**Biaxial strain in the (001) plane needed for a chosen minimum direct gap in ScPO4 (I-4)**

This search finds the biaxial strain in the (001) plane for which the minimum direct gap of ScPO4 (I-4) equals 5.552 eV within 0.010 eV. Calculations: r2SCAN, VASP. The structures were relaxed beforehand with PBE. Calculations exist for 0, +0.8, +1.6 and +2.4 % and for no other settings.

We start at +0.8 %. The result is 5.734 eV. This is too high. One run does not show which way to go, so we try 0 %. It gives 5.775 eV. Going this way does not help. At +1.6 %, on the other side, the result is 5.654 eV. A linear estimate from the last two runs points to about +2.95 %. We run the nearest setting, +2.4 %, and get 5.550 eV. This is within the tolerance, so the search ends.

The following table gives every run in sequence.

| strain (%) | minimum direct gap (eV) |
|---|---|
| 0.8 | 5.734 |
| 0 | 5.775 |
| 1.6 | 5.654 |
| 2.4 | 5.550 |